## ZrTiSn2O6 (Amm2): finding the right biaxial strain in the (001) plane for a target density

Goal for ZrTiSn2O6 (Amm2): find the biaxial strain in the (001) plane at which its density reaches 5.579 g/cm³, within 0.008 g/cm³. We calculate this with PBE in VASP. The available settings are limited to -1.5, -0.75, 0, +0.75 and +1.5 %, and the answer must be sought among these.

Run 1 at 0 % gives 5.539 g/cm³. The value so far is too low. Since stretching a crystal usually lowers its density, the next run uses -1.5 %, which gives 5.617 g/cm³. The linear estimate says about -0.77 %. We ran the nearest available setting, -0.75 %, and got 5.579 g/cm³. This falls within the tolerance of the target, and the search ends after three runs.

For the record, every run described so far is listed below in the order it was done.

```
strain (%),density (g/cm³)
0,5.539
-1.5,5.617
-0.75,5.579
```